The task is to find, among 12 crystals that contain germanium, a crystal whose band gap is 4.330 eV within 0.200 eV. Calculations with HSEsol in the unnamed plane-wave code treat one candidate after another. All structures were taken after a relaxation with r2SCAN. The candidates and their known mean atomic masses are as follows.

```
candidate   structure  mean atomic mass (u)
GeS2            I-42d                    46
CdGeAs2         I-42d                    84
VWSi2Ge2         Amm2                    73
Ge2C3            R-3m                    36
GaRu3Ge2        P-6m2                    86
Cr2GeO4F2        Pnma                    31
ZrHfGe2O8        C2/m                    45
Ge4TeSe2S5         Cm                    61
GaRu3Ge2       P6/mmm                    86
GaRu3Ge2     P6_3/mmc                    86
Zr2GeO6         P-3m1                    39
Y2SiGeO7           Cm                    36
```

The choice of candidate follows a pattern seen earlier for crystals that contain germanium. Where the mean atomic mass is higher, the band gap is mostly smaller. The calculation for Ge2C3, the first candidate, gives 1.112 eV. Since the value falls short of the target, Cr2GeO4F2 follows, with a lower mean atomic mass of 31 u. It yields 4.218 eV. Its value matches the target of 4.330 eV within the tolerance, so this is the crystal the search looked for.